The aim is to find the share of Se replaced by S at which PbSe (rock salt) has a density of 7.804 g/cm³, within 0.030 g/cm³. The runs use TPSS in VASP 6.6.1. Runs can be made at 0, 25, 50, 75 and 100 % only.

The first run, at 100 %, gives 7.446 g/cm³.

A result that is too low at an extreme setting leaves settings on one side only. The search therefore continued with 50 %. This run gave 7.749 g/cm³.

The direction was right, but the step was too short. A run at 25 % follows. The result is 7.898 g/cm³.

Neither 25 % nor 50 % gives a result within the tolerance, although the target of 7.804 g/cm³ lies between them. They are neighbouring settings. The closer value, 7.749 g/cm³, belongs to 50 %. A straight line between the two results reaches the target at about 41 %.

All runs are given in the following table. They appear in the order in which they were made.

| share replaced (%) | density (g/cm³) |
|---|---|
| 100 | 7.446 |
| 50 | 7.749 |
| 25 | 7.898 |